To identify, among 11 films with (010) faces that contain phosphorus, a crystal with an ionisation energy of 5.53 eV to within 0.03 eV, PBE calculations in VASP are carried out for one candidate after another. The mean nearest-neighbour distance of every candidate is already known from previous calculations. The values are as follows.

| candidate | crystal structure | film | mean nearest-neighbour distance (Å) |
|---|---|---|---|
| Ga4As3P(010) | Cm | 8.0 Å | 2.418 |
| Al2GaP3(010) | Imm2 | 17.5 Å | 2.368 |
| Al4As3P(010) | Cm | 4.0 Å | 2.369 |
| Al6SbAs4P(010) | Cm | 6.1 Å | 2.453 |
| Al5SbAs3P(010) | Imm2 | 4.1 Å | 2.414 |
| Al3GaAs3P(010) | Cm | 8.0 Å | 2.411 |
| Al2GaAs2P(010) | – | 12 Å, P at the surface | 2.424 |
| AlGa2AsPN(010) | – | 7 Å, As at the surface | 2.059 |
| Ga3SbAsP(010) | Cm | 6.2 Å | 2.447 |
| Al2Ga2AsP3(010) | Cm | 3.9 Å | 2.322 |
| Al2GaAsP2(010) | Imm2 | 3.9 Å | 2.329 |

Among films with (010) faces that contain phosphorus, a larger mean nearest-neighbour distance has generally gone together with a lower ionisation energy in earlier results. The search makes use of this. Starting with Al5SbAs3P(010), one obtains an ionisation energy of 5.02 eV. The value lies below the target, and Al2Ga2AsP3(010), whose mean nearest-neighbour distance of 2.322 Å is smaller, is tried next. The result is 5.80 eV. Of the candidates not yet calculated, Al2GaP3(010), with a mean nearest-neighbour distance of 2.368 Å, lies nearest to the linear estimate of 2.354 Å. It gives 5.53 eV. The target of 5.53 eV is matched to within the tolerance, and the search among the crystals stops here.